The task is to find the biaxial strain in the (001) plane at which the minimum direct gap of SiO2 (rutile) reaches 5.085 eV, within 0.020 eV. Each run is a PBEsol calculation in FLEUR MaX-R8.1. Only the settings -0.75, 0, +0.75 and +1.5 % are supported for runs.

Starting at 0 %, the run returns 5.323 eV.

The value is above the target, and the direction is not yet known. A second run is made at +0.75 %, giving 5.200 eV.

The last two runs define a straight line that meets the target at about +1.45 %. The nearest possible setting, +1.5 %, yields 5.084 eV.

That lies within the tolerance, which ends the search.